### NbPtTe2Se2 (Pm): matching a target volume per atom by varying the biaxial strain in the (001) plane

The task was to set the biaxial strain in the (001) plane so that NbPtTe2Se2 (Pm) had a volume per atom of 24.93 Å³, within 0.03 Å³. Calculations with rev-vdW-DF2 in CP2K 2026.2 answered it. We could run the calculations at -1.5, -1, -0.5 and 0 % and at no other settings.

First we tried −1 %. That gave 24.60 Å³.

So far the result was too low. It is known that stretching a crystal usually gives it more volume. That pointed to −0.5 % as the next setting. The run gave 24.77 Å³.

From the last two runs, a straight line gave about −0.03 %. We took 0 %, the closest available. It gave 24.94 Å³.

That met the tolerance. The search was over after three runs.